The task is to find out at which pressure the volume per atom of TaAsTe4 (Cmmm) equals 30.103 Å³, within 0.060 Å³, using calculations with PBE in GPAW 26.7.0. We can only run the calculations at the following settings: 0, 0.5, 1 and 2 GPa. Values in between are not available.

For a start, we try 0.5 GPa, which gives 30.925 Å³. Our result is too high, so we need to move the setting. We know that pressure lowers the volume per atom. That points us to 1 GPa, which gives 30.623 Å³.

The linear estimate from the last two runs is about 1.86 GPa. The closest setting we can use is 2 GPa, which gives 30.073 Å³. We have hit the target of 30.103 Å³ closely enough, so no more runs are needed. In total the search took three runs.

Here are all the runs from this walkthrough, shown in the order we ran them.

```
pressure (GPa)  volume per atom (Å³)
0.5                           30.925
1                             30.623
2                             30.073
```